Goal: a volume per atom of 35.11 Å³ for PbTe (rock salt), within 0.06 Å³, by varying the strain along [001] under uniaxial stress. All runs use PBEsol in CP2K 2026.2. Calculations can be run at -1.2, 0, +1.2 and +2.4 % and at no other settings.

A first run at 0 % yields 34.71 Å³. It is known that stretching a crystal usually gives it more volume. As the value so far is too low, +1.2 % is chosen next and yields 35.10 Å³. The tolerance is met, which completes the search after two runs.